Calculations with PBEsol, carried out in CP2K, were used to determine the pressure at which the lattice parameter c of LiInCuS3 (Imm2) equals 14.074 Å within 0.020 Å. Results exist for the settings 0, 1.5, 3, 4.5 and 6 GPa only. Intermediate settings were not computed.

A first calculation at 0 GPa gives 14.160 Å. As pressure usually shortens the lattice parameters, and the value obtained so far was too high, the search continued with 3 GPa. The result was 13.992 Å. From the last two points, a linear estimate puts the target at roughly 1.5 GPa. The nearest setting is 1.5 GPa, where the result is 14.074 Å. This value lies within the tolerance of the target, and the search stops after three runs.